Among 10 elemental crystals, one with a longitudinal speed of sound of 8.70 km/s, within 0.20 km/s, was sought by calculating candidates in sequence with SIESTA and WC. The table below lists the mean nearest-neighbour distance of each candidate, taken from earlier calculations.

\begin{tabular}{lr}
\hline
candidate & mean nearest-neighbour distance (Å) \\
\hline
Ag (P6\_3/mmc) & 2.8742 \\
Ni (fcc) & 2.4563 \\
Sn (I4/mmm) & 3.3017 \\
Sn (diamond) & 2.8454 \\
Ti (fcc) & 2.8714 \\
C (P6\_3/mmc) & 1.5477 \\
W (bcc) & 2.7393 \\
Fe (bcc) & 2.4276 \\
Co (fcc) & 2.4565 \\
Se (P3\_221) & 2.5054 \\
\hline
\end{tabular}

Among elemental crystals, a larger mean nearest-neighbour distance has mostly gone with a lower longitudinal speed of sound in earlier results. This guided the choice of candidates.

I began with Ag, which gave 3.84 km/s. The value was too low. Fe has a smaller mean nearest-neighbour distance (2.4276 Å) and gave 6.31 km/s. With the result too low, a smaller mean nearest-neighbour distance was called for, and C (1.5477 Å) came next, giving 17.94 km/s. I found no crystal that meets the target of 8.70 km/s. Judging by the values obtained and by the rule used to choose candidates, the sought crystal would have a mean nearest-neighbour distance from 1.5477 Å to 2.4276 Å. None of the candidates not yet computed lies in this interval. Of those computed, Fe came closest, with 6.31 km/s.